At which biaxial strain in the (001) plane does RbZn4As3 (P4/mmm) reach a band gap of 0.20 eV, within 0.01 eV? We settle this with r2SCAN calculations done in the unnamed code. We can run the calculation at -1.5, -0.75, 0 and +0.75 %, but not at settings between these values.

At 0 %, the starting point, the result is 0.29 eV.

Too high, and with one run we do not know in which direction to change the setting. The second run, at -0.75 %, gives 0.37 eV.

A linear estimate from the two most recent runs gives about +0.84 %. The nearest available setting is +0.75 %, which yields 0.20 eV.

The value is within the tolerance, and we stopped the search at this point, after three runs in total.